### Matching a target elastic constant C33 within a set of crystals that contain tungsten

In this example we have 9 crystals that contain tungsten and want to find one whose elastic constant C33 is 518.32 GPa, within 20.00 GPa. The elastic constant C33 is calculated for one candidate at a time, using PBEsol in the unnamed code.

We can draw on earlier calculations here, since they give the mean nearest-neighbour distance of every candidate. The table that follows summarizes them.

```json
[
  {"candidate": "NbAl10W", "structure": "P312", "mean nearest-neighbour distance (Å)": 2.756},
  {"candidate": "TaW3", "structure": "P4_2/mmc", "mean nearest-neighbour distance (Å)": 2.612},
  {"candidate": "WSi3C4", "structure": "P3m1", "mean nearest-neighbour distance (Å)": 1.901},
  {"candidate": "TiAl6W", "structure": "P4/mmm", "mean nearest-neighbour distance (Å)": 2.681},
  {"candidate": "TaW2N3", "structure": "P-6m2", "mean nearest-neighbour distance (Å)": 2.188},
  {"candidate": "Ta2RuW", "structure": "P4/mmm", "mean nearest-neighbour distance (Å)": 2.748},
  {"candidate": "Al2PtW", "structure": "P4/mmm", "mean nearest-neighbour distance (Å)": 2.660},
  {"candidate": "TiTaWC3", "structure": "I4mm", "mean nearest-neighbour distance (Å)": 2.126},
  {"candidate": "TaWN", "structure": "P3m1", "mean nearest-neighbour distance (Å)": 2.128}
]
```

For crystals that contain tungsten, earlier results suggest that a larger mean nearest-neighbour distance usually goes together with a lower elastic constant C33. This gives us a useful hint about which candidate to try next. To get started, we calculate TiTaWC3 and obtain 704.52 GPa. This is too high, so we next try a crystal with a larger mean nearest-neighbour distance: TaW3, whose mean nearest-neighbour distance is 2.612 Å. It gives 519.29 GPa. This crystal therefore meets the target of 518.32 GPa within the tolerance, and the search stops after two runs.